### Dependence of the energy of the first bright exciton of MgSiO3 (Cmcm) on strain along [010] under uniaxial stress

At which strain along [010] under uniaxial stress does the energy of the first bright exciton of MgSiO3 (Cmcm) come to 6.45 eV, within 0.01 eV? This is determined from HSE06+BSE calculations carried out in VASP. The crystal structures used here had previously been relaxed with r2SCAN. Calculations can be carried out only at -1, 0, +1 and +2 %.

The initial run is made at +2 % and yields 6.34 eV. The search began at an extreme of the available settings. The value obtained there was too low, which leaves only settings on one side. Of these, +1 % is taken next and gives 6.45 eV. With this result inside the tolerance, the search ends.